The aim is to find, among 12 single layers, one with an in-plane Young's modulus of 15.3 N/m (tolerance 2.0 N/m). Each candidate is calculated in turn with r2SCAN in the unnamed plane-wave code. Earlier calculations give the mean nearest-neighbour distance of each candidate:

```json
[
  {"candidate": "AlGaSeS", "mean nearest-neighbour distance (Å)": 2.3726},
  {"candidate": "ZrHf2S6", "mean nearest-neighbour distance (Å)": 2.5497},
  {"candidate": "HfTeSe", "mean nearest-neighbour distance (Å)": 2.7475},
  {"candidate": "Ga6Te2Se3S", "mean nearest-neighbour distance (Å)": 2.4484},
  {"candidate": "Al2SeS", "mean nearest-neighbour distance (Å)": 2.3822},
  {"candidate": "W3Te2Se4", "mean nearest-neighbour distance (Å)": 2.5781},
  {"candidate": "WSeS", "mean nearest-neighbour distance (Å)": 2.4535},
  {"candidate": "Al3Ga2InTe6", "mean nearest-neighbour distance (Å)": 2.6081},
  {"candidate": "TiSe2", "mean nearest-neighbour distance (Å)": 2.5548},
  {"candidate": "PbCl2", "mean nearest-neighbour distance (Å)": 2.9200},
  {"candidate": "Ti2WTe3Se3", "mean nearest-neighbour distance (Å)": 2.6052},
  {"candidate": "GaInTeSe", "mean nearest-neighbour distance (Å)": 2.6122}
]
```

Among single layers, a larger mean nearest-neighbour distance has mostly gone with a lower in-plane Young's modulus in earlier results. The choice follows this.

For WSeS, the first candidate, the result is 135.9 N/m. Too high. Next is PbCl2, with the larger mean nearest-neighbour distance of 2.9200 Å, giving 16.3 N/m. That is within tolerance. This crystal is the one looked for, and the search ends.